You vary the strain along [0001] under uniaxial stress for LiInO2 (R-3m) until its volume per atom comes to 11.001 Å³ within 0.010 Å³. The calculations run in VASP with PBEsol. You can run the calculation only at -1.5, -0.75, 0, +0.75 and +1.5 %.

The search begins at 0 %, which gives 10.883 Å³.

The current value is too low. From physics we know that stretching a crystal usually gives it more volume, so +1.5 % is the sensible next choice. It yields 11.006 Å³. The value is within the tolerance, and the search ends after two runs.